Here there are 14 films that contain palladium, and the goal is the one whose density of states near the Fermi level comes to 0.66 states/eV per atom, within 0.04 states/eV per atom. Each candidate is calculated separately with r2SCAN, using the unnamed code. Earlier calculations provide the mean nearest-neighbour distance for all of the candidates, collected in this table:

| candidate | crystal structure | film | mean nearest-neighbour distance (Å) |
|---|---|---|---|
| BaPdAs(11-20) | P-6m2 | 6.5 Å | 2.7407 |
| PdAsSe(110) | – | 9 Å, Se at the surface | 2.4088 |
| Ni4PdPt2(11-20) | R3m | 5.3 Å | 2.4583 |
| AgPd3(100) | I4/mmm | 3.9 Å | 2.6978 |
| Ba6Sr4Pd5O15(100) | – | 10 Å, Sr at the surface | 2.1967 |
| LaPd3(111) | Cu3Au type | 9.8 Å | 2.8834 |
| Ni2Pd4Si3(010) | Amm2 | 21.2 Å | 2.3529 |
| MgZnPd2(101) | – | 9 Å, Mg at the surface | 2.5978 |
| ScZnPd(100) | Cmcm | 6.4 Å | 2.6526 |
| NiPd2IrGe2(010) | P2_1/m | 5.7 Å | 2.4083 |
| PdPt2(110) | I4/mmm | 5.9 Å | 2.7248 |
| AlPd4Si3(001) | – | 12 Å, Al at the surface | 2.4243 |
| Hf3CoPd2Ge3(010) | Amm2 | 17.7 Å | 2.5646 |
| NiPdSi2(100) | Pmn2_1 | 8.5 Å | 2.2930 |

So, going by earlier results for films that contain palladium, a larger mean nearest-neighbour distance mostly means a higher density of states near the Fermi level, and that is how the candidate is chosen.

The first calculation is for NiPd2IrGe2(010), and the result is 0.52 states/eV per atom.

Since that is too low, Ni4PdPt2(11-20), with a larger mean nearest-neighbour distance of 2.4583 Å, is next. Result: 0.68 states/eV per atom.

So this is the crystal we were looking for.